### Which uniaxial strain along z gives InP (zinc blende) the wanted shortest interatomic distance

The question is at which uniaxial strain along z the shortest interatomic distance of InP (zinc blende) reaches 2.566 Å, within 0.001 Å. I answered it with r2SCAN calculations in the unnamed code. The available settings for runs are 0, +0.5, +1, +2 and +3 %, and no others.

At +2 %, the first run gives 2.575 Å. The value so far is too high. Since stretching a crystal usually moves its atoms apart, the next run was +0.5 %, which gave 2.562 Å. The linear estimate from the last two runs is about +0.96 %. The closest setting available is +1 %, giving 2.566 Å. This meets the target of 2.566 Å within the tolerance, and the search stops after three runs.

For reference, the full list of runs, oldest first:

```
strain (%)  shortest distance (Å)
2                           2.575
0.5                         2.562
1                           2.566
```